For InAlN2 (Cm), we seek the biaxial strain in the (001) plane that brings the maximum zone-centre phonon frequency without LO shift to 709.7 cm⁻¹, allowing a deviation of 0.6 cm⁻¹. The values come from unnamed-code calculations with r2SCAN. Calculations are available at -0.75, 0, +0.75 and +1.5 % and at no other settings.

The search opens with a run at 0 %, which gives 713.8 cm⁻¹. With only one value, and that one above the target, the direction of the next step is not yet known. A run at +1.5 % is therefore added, giving 705.8 cm⁻¹. A straight line through the last two runs reaches the target at about +0.77 %. The nearest available setting is +0.75 %, which gives 709.9 cm⁻¹. Here the result agrees with the target of 709.7 cm⁻¹ to within the tolerance, and the search closes after three runs.